Strain along [0001] under uniaxial stress as a means of adjusting the band gap of MoSeS (P-3m1)

Calculations with LDA in GPAW 26.7.0 were used to find the strain along [0001] under uniaxial stress at which MoSeS (P-3m1) has a band gap of 0.63 eV, within 0.02 eV. Calculations are available only at 0, +1.5, +3 and +4.5 %.

The first run, at 0 %, gave 0.51 eV. At the end of the range, the first run fell short of the target. This leaves only settings on one side as candidates. We therefore turn to +3 %. It gives 0.68 eV.

From the last two runs, a linear estimate puts the target at about +2.1 %. The run at the nearest setting, +1.5 %, yielded 0.60 eV. No available setting meets the tolerance. The results for +1.5 % and +3 %, two adjacent settings, lie on either side of 0.63 eV. The better of these is +1.5 %, giving 0.60 eV. Interpolating linearly between them, the target would be reached at about +2.1 %.